## Determination of the biaxial strain in the (001) plane at which Mg3BN3 (P4/mmm) attains a prescribed basal-plane lattice thermal conductivity at 300 K

At which biaxial strain in the (001) plane does the basal-plane lattice thermal conductivity at 300 K of Mg3BN3 (P4/mmm) come to 24.1 W/(m K), within 0.7 W/(m K)? Calculations with r2SCAN, carried out in VASP, are used to answer this. Runs are possible at -3, -2, -1 and 0 %, and at no intermediate or other setting.

Starting at 0 %, the calculation gives 19.4 W/(m K). The first run, at the extreme setting, gave a value that was too low, which leaves only one direction open. The run at -2 % comes next and yields 28.6 W/(m K). Drawing a straight line through the last two points puts the target near -1.0 %. The next run is therefore made at -1 %, the nearest available setting, and gives 24.0 W/(m K). This result is acceptable within the tolerance, which ends the search.